Finding the biaxial strain in the (100) plane that gives VOF3 (Pnc2) a chosen in-plane stress

We look for the biaxial strain in the (100) plane that brings the in-plane stress of VOF3 (Pnc2) to -0.22 GPa, within 0.04 GPa, using PET-OMat-S+D3(BJ) calculations in UPET 0.3.1. Only the settings -1.5, -0.75, +0.75 and +1.5 % are available for runs.

At -1.5 % the first run gives -0.47 GPa. So far the value is too low, and more stretching needs more tensile stress. Hence the next run uses -0.75 %. Result: -0.22 GPa. The result is close enough to -0.22 GPa, and the search is complete after two runs.